Which of 10 crystals that contain mercury has a maximum zone-centre phonon frequency without LO shift of 165.0 cm⁻¹, within 5.0 cm⁻¹? The maximum zone-centre phonon frequency without LO shift is calculated for one candidate at a time with RPBE in SIESTA 5.4.2. The following table gives the mean atomic mass, which is known for all candidates.

| candidate | structure | mean atomic mass (u) |
|---|---|---|
| Mg2HgSe3 | P-3m1 | 81.0 |
| MgHgTeSe | R3m | 107.9 |
| ZnHgTeSe | R3m | 118.1 |
| Hg2O | Pn-3m | 139.1 |
| CdHgSeS | P3m1 | 106.0 |
| NaAuHg | P-6m2 | 140.2 |
| ZnHgSeS | R3m | 94.3 |
| Hg4TeS3 | P-4m2 | 128.3 |
| CaHg5 | P6/mmm | 173.8 |
| NaLiHg | P-6m2 | 76.8 |

In crystals that contain mercury, as earlier results show, those with a higher mean atomic mass mostly have a lower maximum zone-centre phonon frequency without LO shift. The search is directed accordingly. The first candidate is Hg2O, with a maximum zone-centre phonon frequency without LO shift of 356.3 cm⁻¹. Since the result is too high, the next candidate should have a higher mean atomic mass. We choose CaHg5, with 173.8 u, and obtain 169.6 cm⁻¹. This crystal matches the target of 165.0 cm⁻¹ within the tolerance and is the one that was looked for.